## Search over biaxial strain in the (11-20) plane for the volume per atom of YAl3Ga2N6 (P3m1)

YAl3Ga2N6 (P3m1): the biaxial strain in the (11-20) plane that gives a volume per atom of 12.33 Å³ within 0.03 Å³ is sought. Each run uses PBE in VASP. Only 0, +1, +2 and +3 % are open for calculation.

At 0 % the result is 12.16 Å³. Current result: too low. Because stretching a crystal usually gives it more volume, +1 % is the setting to try next. The run gives 12.33 Å³. That meets the target of 12.33 Å³ within tolerance. Search closed after two runs.